Biaxial strain in the (100) plane needed for a target mean nearest-neighbour distance of Zr2Hf3C2N3 (Cm)

For Zr2Hf3C2N3 (Cm), the mean nearest-neighbour distance depends on the biaxial strain in the (100) plane. Runs with PBE in VASP find the biaxial strain in the (100) plane that gives 2.287 Å, within 0.002 Å. The available settings are -3, -1.5, 0, +1.5 and +3 %. No other setting can be run.

Run 1 is at 0 %. It gives 2.279 Å. Result so far: too low. From physics, stretching a crystal usually moves its atoms apart. The search therefore continues with +1.5 %, which gives 2.287 Å. At +1.5 %, the result is 2.287 Å. The target is met after two runs.